This entry tracks a search for the share of N replaced by C that brings the gap between filled and empty levels of ScAlGa2N4 (P-42m) to 0.41 eV, within 0.10 eV, using LDA calculations in CP2K. The geometries used here come from an earlier relaxation with PBEsol, not with the method that produced the tabulated values. Calculations are available only at the following settings: 0, 6.25, 12.5 and 25 %.

Starting from 6.25 %, the first result is 0.75 eV. That is too high, and one run alone does not show which way to move, so a second run was made at 25 %. It gives 0.18 eV. A straight line through the last two runs reaches the target at about 17.4 %. The nearest available setting is 12.5 %, which gives 0.43 eV. That meets the target within the tolerance, which ends the search after three runs.

For reference, here are the runs from this entry in the order in which they were done.

| share replaced (%) | gap between filled and empty levels (eV) |
|---|---|
| 6.25 | 0.75 |
| 25 | 0.18 |
| 12.5 | 0.43 |